# Matching a required maximum atomic spin moment within crystals of the CsCl type

There are 12 crystals of the CsCl type to choose from, and the goal is a maximum atomic spin moment of 3.8 μB within 0.1 μB. Candidates are calculated in turn with PBE in GPAW 26.7.0. Earlier calculations give the density of states near the Fermi level for every candidate, listed below.

```
candidate	DOS within 0.2 eV of the Fermi level (states/eV per atom)
AlFe	1.116
MnPt	0.555
RuRe	1.788
MnCo	0.874
CoPt	1.627
CoPd	1.616
MnHg	0.789
FeRu	1.423
CoAg	1.220
IrRu	1.776
MnCd	0.886
ZrV	1.368
```

The choice follows a trend seen in earlier results for crystals of the CsCl type: those with a higher density of states near the Fermi level mostly have a smaller maximum atomic spin moment.

The search begins with ZrV, which gives 1.5 μB. The result is below the target, so I moved to a crystal with a lower density of states near the Fermi level, namely MnPt at 0.555 states/eV per atom. It gives 3.8 μB. This is close enough to 3.8 μB, and the search ends here after two runs.